On the choice of biaxial strain in the (001) plane that gives In2WO6 (P4_2/mnm) a desired maximum zone-centre phonon frequency without LO shift

We ask what biaxial strain in the (001) plane brings the maximum zone-centre phonon frequency without LO shift of In2WO6 (P4_2/mnm) to 806.0 cm⁻¹, allowing a deviation of 3.0 cm⁻¹. The answer is sought through calculations with PBE in the unnamed plane-wave code. It should be kept in mind that the available settings are restricted to -2, -1, 0, +1 and +2 %, and no calculation can be performed between or beyond them.

The first run, at -1 %, gives 812.4 cm⁻¹. The value is above the target, and a single run leaves open which way to go. A further run is therefore made at -2 %, with the result 825.8 cm⁻¹.

Going the other way, since the last step led away from the target, we try 0 % and obtain 799.5 cm⁻¹. Between -1 % and 0 % there is no further setting to try, and neither of them brings the result within the tolerance of the target. The closest approach is that of -1 %, which gives 812.4 cm⁻¹. If the result varied linearly between the two, it would reach 806.0 cm⁻¹ at about -0.5 %.